The search covers 13 crystals that contain hafnium and stops at one whose energy of the first bright exciton is 5.907 eV, within 0.080 eV. Calculations use HSE06+BSE in VASP, one candidate per run. The crystal structures were relaxed beforehand with a different method, r2SCAN. For all candidates, the mean atomic mass is known beforehand:

```
candidate  structure  mean atomic mass (u)
ZrHf3O8        I-42m                    63
MgHfO3           R3c                    50
HfGeO4        I4_1/a                    53
Hf3TiO8        P-43m                    59
BaHfP2O8       P-3m1                    42
HfO2        I4_1/amd                    70
ZrHfO4            Pc                    56
ZrHf3O8           P1                    63
Hf3N2O3         Cmcm                    76
HfZnF6           R-3                    45
HfO2          P2_1/c                    70
HfSiO4      I4_1/amd                    45
ZrHfO4         P-4m2                    56
```

Earlier results for crystals that contain hafnium show that those with a higher mean atomic mass mostly have a lower energy of the first bright exciton. The search uses this to choose the next candidate.

First calculated is ZrHfO4 (P-4m2). Its energy of the first bright exciton comes out as 5.413 eV. The result lies below the target. Next is MgHfO3, whose mean atomic mass of 50 u is lower, and the calculation gives 6.171 eV. A straight line through the last two results puts the target at a mean atomic mass of about 52 u. Of the remaining candidates, HfGeO4 comes nearest, at 53 u, and gives 5.883 eV. This crystal is the one that was looked for, and the search ends after three runs.